Matching a target mean nearest-neighbour distance within a set of crystals of space group C2/m

Target: a mean nearest-neighbour distance of 2.472 Å, within 0.030 Å, among 14 crystals of space group C2/m. Candidates are calculated one at a time with PBE in VASP.

Known mean atomic mass for all candidates:

```
candidate	mean atomic mass (u)
Hf4CN3	96.0
Zr2HfWS8	66.8
NaSc2AuO4	46.7
HfTiMo2S8	56.2
MnSb4	108.4
Ag	107.9
HfMo3N4	65.3
CoNiRu2Si8	45.4
Zr2Nb3N5	53.1
Ta3Mo4	132.4
FeCo2S4	43.1
TaNb3O8	49.0
CaMnTe2	87.6
In2Ni3Bi2	117.7
```

For crystals of space group C2/m, earlier results indicate that mean atomic masses and mean nearest-neighbour distances mostly rise together. Candidates are chosen accordingly. Starting with MnSb4, the calculation gives 2.642 Å. Too high. Next is CaMnTe2, with the lower mean atomic mass of 87.6 u, giving 2.996 Å. For CaMnTe2 the result moved the wrong way. This shows that mean atomic mass alone does not determine the outcome. The search continues. A candidate with a lower mean atomic mass should bring the value down. The next one is FeCo2S4, whose mean atomic mass is 43.1 u, and it gives 2.244 Å. A straight line through the last two results puts the target at a mean atomic mass of about 56.6 u. Nearest among those left: HfTiMo2S8 (56.2 u), giving 2.442 Å. This crystal matches the target of 2.472 Å. The search ends after four runs.